## Screening of crystals of space group C222 for formation energy

The search seeks, among 14 crystals of space group C222, one with a formation energy of -2.747 eV/atom to within 0.100 eV/atom, calculating each candidate in turn with PBE in SIESTA. The table lists the mean nearest-neighbour distance of each candidate as obtained in earlier calculations.

```
candidate   mean nearest-neighbour distance (Å)
Hf2GeO6                                   1.847
WMo2Si6                                   2.576
TiAl8Ag3                                  2.742
ZrHf2TiS8                                 2.480
TiAl8Pt3                                  2.651
ZrGe2O6                                   1.795
ZrHf2TiSe8                                2.617
HfTa2Si6                                  2.607
ZrHf2TiO8                                 2.022
AlGaIn4As6                                2.602
ZrHf2O6                                   1.950
ZrSi2O6                                   1.674
ZrTiV2Si8                                 2.532
TiAl8Au3                                  2.726
```

In earlier results for crystals of space group C222, those with a larger mean nearest-neighbour distance mostly showed a higher formation energy. Candidates are chosen with this in mind.

Calculation begins with ZrGe2O6, whose formation energy is -1.987 eV/atom.

To lower the result, ZrSi2O6, with a smaller mean nearest-neighbour distance of 1.674 Å, is calculated next: -2.811 eV/atom.

This crystal is therefore the one sought, and the search ends.